A band gap of 8.45 eV, within 0.07 eV, is looked for among 8 crystals of space group R-3m. Candidates are calculated singly with revPBE+D3(BJ) in VASP. For reference, volume per atom is listed below for all candidates, taken from calculations made earlier.

```
candidate  volume per atom (Å³)
AgHF2                     14.88
MgZnO2                     9.56
InAgO2                    14.98
PbI2                      41.26
LiHF2                      8.66
LiBiO2                    13.05
KBiO2                     17.52
RbBiO2                    18.73
```

The candidates were chosen with the help of a trend seen in earlier results for crystals of space group R-3m: where the volume per atom is larger, the band gap is mostly smaller. For LiBiO2, the first candidate, a band gap of 1.28 eV is calculated. Since the value is too low, a smaller volume per atom is looked for. LiHF2 (8.66 Å³) is chosen and gives 8.44 eV. With this, the sought crystal is found, and no further candidates were calculated.